Pressure as a means of setting the lattice parameter a of Al3Cu3N2F6 (P-4m2)

For Al3Cu3N2F6 (P-4m2), the question is which pressure brings the lattice parameter a to 3.91 Å, within 0.01 Å. This is answered by calculations with PBE in Quantum ESPRESSO 7.5. Runs are limited to 0, 2, 4 and 8 GPa, and no intermediate settings are available.

A first calculation is made at 0 GPa and gives 3.95 Å. Physically, pressure usually shortens the lattice parameters. As the value so far is too high, the next run was made with 2 GPa, which yields 3.93 Å. The last two results define a straight line that meets the target at about 4.0 GPa. At 4 GPa, the nearest setting available, the value is 3.91 Å. This lies within the tolerance, and the search is complete after three runs in total.